The question addressed here is which of 12 crystals that contain lead has an effective electron mass of 0.25 mₑ, within 0.03 mₑ. The effective electron mass is calculated with PBE in GPAW for one candidate at a time. Earlier calculations have already provided the band gap for every candidate, and these values are collected below.

| candidate | structure | band gap (eV) |
|---|---|---|
| ZnHg2Pb3Te6 | P3m1 | 0.33 |
| TaPbSbO6 | F-43m | 2.66 |
| Cs7RbPb2Cl12 | R32 | 4.31 |
| MgPbTeSe | R3m | 0.52 |
| BaZr2TiPb2O9 | P3m1 | 2.60 |
| Ba2TiPbO6 | P4mm | 0.93 |
| Fe2SnPbO6 | R3 | 0.49 |
| GePb2O6 | C2 | 0.33 |
| GePb2SeS2 | P3m1 | 0.47 |
| Pb4Te3Se | P3m1 | 1.00 |
| CdPbTe2 | R3m | 0.98 |
| Sr3PbF8 | Cmmm | 5.15 |

The choice of candidates is guided by earlier results for crystals that contain lead, in which the effective electron mass is mostly larger where the band gap is larger.

For the first candidate, ZnHg2Pb3Te6, the result is 0.15 mₑ. The result lies below the target, so the next candidate should have a larger band gap. This is Ba2TiPbO6, whose band gap is 0.93 eV, and it yields 0.47 mₑ. The last two results, joined by a straight line, point to a band gap of about 0.52 eV. The search therefore continues with MgPbTeSe, whose band gap of 0.52 eV is the closest among those left, and obtains 0.23 mₑ. This is accordingly the crystal that the search set out to find.